**Electron affinity across sheets that contain lead: finding a suitable candidate**

This search covers 11 sheets that contain lead. The goal is an electron affinity of 7.57 eV within 0.07 eV, and candidates are calculated one after another using HSEsol in VASP 6.6.1. The structures used here were first relaxed with PBE. The tabulated values were then calculated on those fixed structures.

The table below lists the band gap of each candidate, taken from earlier calculations.

\begin{tabular}{lr}
\hline
candidate & band gap (eV) \\
\hline
PbS & 1.95 \\
SnPbI2Br2 & 2.69 \\
PbI2 & 3.19 \\
SnPbBr4 & 2.95 \\
Pb4SO3 & 2.39 \\
PbO & 3.38 \\
SnPbI4 & 2.72 \\
Pb2SO & 2.08 \\
PbBr2 & 3.53 \\
Pb4S3O & 1.52 \\
SnPbF8 & 4.49 \\
\hline
\end{tabular}

For sheets that contain lead, previous results indicate that the electron affinity mostly rises with the band gap: a larger band gap tends to mean a larger electron affinity. The choice of candidate follows this trend.

The first candidate is PbI2, and its electron affinity comes out at 3.94 eV. Since the value is too low, the next choice is SnPbF8, whose band gap of 4.49 eV is larger. It yields 7.60 eV. That meets the requirement, and this crystal is the one the search was after. The search took two runs.